Task: among 12 crystals of four elements, find one with an elastic constant C11 of 146 GPa, within 9 GPa. Each candidate is calculated in turn with SevenNet-0+D3(BJ) in SevenNet. The table below gives the formation energy for each candidate. The values come from earlier calculations.

| candidate | structure | formation energy (eV/atom) |
|---|---|---|
| AlGaSbAs | P3m1 | −0.2153 |
| InCdBiTe | R3m | −0.1313 |
| LiSn2BiO6 | P4/mmm | −1.5085 |
| Ca3Ga2Cl2O5 | I4/mmm | −2.5101 |
| KLaSn2O6 | P4/mmm | −2.2605 |
| NaTi2BiO6 | Fm-3m | −2.4525 |
| LiTa2AuO6 | R3 | −2.2292 |
| AlGa3In2Sb6 | P3m1 | −0.0614 |
| Bi4Sb2Te5Se | P3m1 | −0.2187 |
| Ba2HfPbO6 | P4/mmm | −2.6658 |
| MgZnCd2S4 | P3m1 | −0.9119 |
| LaBiI2O2 | P4mm | −2.1183 |

Earlier results for crystals of four elements show that a higher formation energy mostly goes with a lower elastic constant C11. We use this to choose.

We begin with LaBiI2O2 and get 86 GPa. The value is too low. A lower formation energy should help, so we try Ca3Ga2Cl2O5 (−2.5101 eV/atom). It gives 148 GPa. The result meets 146 GPa. This is the crystal we sought, found after two runs.